Finding the shear strain between [1-100] and [11-20] that gives C (P6_3/mmc) the wanted mean nearest-neighbour distance

Goal: find the shear strain between [1-100] and [11-20] at which the mean nearest-neighbour distance of C (P6_3/mmc) reaches 1.4027 Å, within 0.0008 Å. Calculations with GFN1-xTB in tblite answer this. We can run at 0, +1.5, +3 and +4.5 %, nothing in between.

At 0 % the result is 1.4190 Å. Since the first run was at the end of the range and already came out too high, the search can move in one direction only. +1.5 % gives 1.4132 Å.

A straight line through the last two runs reaches the target at about +4.2 %. The nearest available setting is +4.5 %, which gives 1.4028 Å. Close enough to 1.4027 Å, and the search stops here.